Which of these 10 crystals of the NiAs type that contain tin has a maximum zone-centre phonon frequency without LO shift of 231 cm⁻¹, within 4 cm⁻¹? The maximum zone-centre phonon frequency without LO shift is calculated for one candidate at a time with r2SCAN in VASP 6.6.1.

Earlier calculations give the mean nearest-neighbour distance for each candidate:

```json
[
  {"candidate": "PtSn", "mean nearest-neighbour distance (Å)": 2.7440},
  {"candidate": "TiSn", "mean nearest-neighbour distance (Å)": 2.8147},
  {"candidate": "NiSn", "mean nearest-neighbour distance (Å)": 2.5652},
  {"candidate": "CoSn", "mean nearest-neighbour distance (Å)": 2.5764},
  {"candidate": "AgSn", "mean nearest-neighbour distance (Å)": 2.8375},
  {"candidate": "InSn", "mean nearest-neighbour distance (Å)": 3.0829},
  {"candidate": "AuSn", "mean nearest-neighbour distance (Å)": 2.8315},
  {"candidate": "PdSn", "mean nearest-neighbour distance (Å)": 2.7416},
  {"candidate": "SnSe", "mean nearest-neighbour distance (Å)": 3.0343},
  {"candidate": "CuSn", "mean nearest-neighbour distance (Å)": 2.6027}
]
```

For crystals of the NiAs type that contain tin, the mean nearest-neighbour distance and the maximum zone-centre phonon frequency without LO shift have mostly moved in opposite directions in earlier results. So we pick candidates with that in mind.

1. For NiSn, the first candidate, the calculation gives 256 cm⁻¹.
2. That is above the target. A crystal with a larger mean nearest-neighbour distance should help, so CuSn (2.6027 Å) is next, giving 230 cm⁻¹.

This crystal meets the target, and we stop.